For SiO2 (rutile), the strain along [100] under uniaxial stress that gives a minimum direct gap of 5.04 eV within 0.01 eV is determined with PBE, using Quantum ESPRESSO. Only the settings -0.75, 0, +0.75 and +1.5 % are available for runs.

A first run is made at +1.5 % and gives 5.01 eV.

+0.75 % was chosen next and gave 5.04 eV. It was selected because the first run, made at an extreme setting, gave a value that was too low, which leaves only the settings on one side.

With this, 5.04 eV is reached within the tolerance, and no further setting is tried.